A defect formation energy of 3.2 eV, within 0.4 eV, is looked for among 10 hafnium vacancies in crystals that contain silicon. Candidates are calculated singly with PET-OMat-S in UPET 0.3.1.

For reference, outward shift of the neighbours is listed below for all candidates, taken from calculations made earlier.

| candidate | crystal structure | defect | mean outward shift of neighbours (Å) |
|---|---|---|---|
| HfSi | Pnma | Hf vacancy, cell of 31 atoms | -0.07 |
| HfSiO4 | I4_1/amd | Hf vacancy, cell of 35 atoms | 0.14 |
| Hf2Si2PI | P4mm | Hf vacancy (next to 4 I and 4 Si), cell of 23 atoms | -0.04 |
| Hf3Si3N8 | R3 | Hf vacancy, cell of 27 atoms | 0.07 |
| ZrHf2TiSi4 | Pm | Hf vacancy (site 1 of 2), cell of 31 atoms | -0.06 |
| HfCoSi | Imm2 | Hf vacancy, −0.75% biaxial strain in the (110) plane, cell of 23 atoms | -0.93 |
| HfCo2Si2 | I4/mmm | Hf vacancy, cell of 24 atoms | 0.00 |
| Hf5Si3 | P6_3/mcm | Hf vacancy (15-fold site), cell of 31 atoms | 0.00 |
| HfNi2Si2 | I4/mmm | Hf vacancy, cell of 24 atoms | 0.00 |
| HfSiC2 | P6_3mc | Hf vacancy, cell of 31 atoms | 0.05 |

Among hafnium vacancies in crystals that contain silicon, a larger outward shift of the neighbours has mostly been found together with a higher defect formation energy in earlier results. The choice of the next candidate was guided by this.

The search is started with the Hf vacancy in HfSiO4. Its defect formation energy is found to be 17.9 eV. With the result above the target, the Hf vacancy in HfCoSi is calculated next, as its outward shift of the neighbours of -0.93 Å is smaller. This yields 1.4 eV. With the result below the target, the Hf vacancy in HfSi is calculated next, as its outward shift of the neighbours of -0.07 Å is larger. This yields 3.4 eV. This crystal matches the target of 3.2 eV within the tolerance and is taken as the result of the search.